Target: a change in volume per atom of 2.3 %, within 0.1 %, among 11 tin-doped crystals. Each candidate is calculated in turn using rVV10 in the unnamed code.

For each candidate, the distance to the site's neighbours from earlier calculations is as follows.

| candidate | crystal structure | defect | mean distance to neighbours (Å) |
|---|---|---|---|
| GeSe | Pnma | Sn-doped, cell of 32 atoms | 2.792 |
| Ge2Sb4Te7Se | Cm | Sn-doped, cell of 28 atoms | 3.147 |
| WTe2 | P6_3/mmc | Sn-doped, cell of 24 atoms | 2.914 |
| SbTe | P-3m1 | Sn-doped, cell of 48 atoms | 3.185 |
| Hf5Te3Se7 | P3m1 | Sn-doped, cell of 45 atoms | 2.958 |
| Bi2Sb2Te5S | Cm | Sn-doped, cell of 30 atoms | 3.168 |
| CuSiO3 | Pmma | Sn-doped, cell of 30 atoms | 1.980 |
| GeBiSb3Se7 | P3m1 | Sn-doped, cell of 48 atoms | 2.974 |
| MnGe2Te4 | R-3m | Sn-doped, cell of 28 atoms | 2.990 |
| SiBi4Te7 | P-3m1 | Sn-doped, cell of 48 atoms | 3.218 |
| GeBiTe3 | P-31m | Sn-doped, cell of 30 atoms | 3.192 |

For tin-doped crystals, earlier data link a larger distance to the site's neighbours to a smaller change in volume per atom in most cases, and this steers the selection.

A first calculation, for Sn-doped GeBiSb3Se7, gives −0.3 %. That is too low. The next candidate has a smaller distance to the site's neighbours: Sn-doped CuSiO3 (1.980 Å), which gives 2.3 %. This crystal is the one sought, and the search ends.